Biaxial strain in the (0001) plane required for a target mean nearest-neighbour distance in In2AsN (P3m1)

Question: at which biaxial strain in the (0001) plane does the mean nearest-neighbour distance of In2AsN (P3m1) reach 2.3240 Å, within 0.0006 Å? The answer is obtained from PBE calculations in VASP 6.6.1. Calculations are available only at -1, -0.5, 0, +0.5 and +1 %.

The search begins at 0 % with a result of 2.3221 Å.

It is known that stretching a crystal usually moves its atoms apart. As the value so far is too low, the search continued with +0.5 %. The result was 2.3253 Å. No setting meets the tolerance. The neighbouring settings 0 % and +0.5 % bracket the target 2.3240 Å, but neither result is close enough. The closest is +0.5 %, with 2.3253 Å. Linear interpolation between the two results reaches the target at about +0.30 %.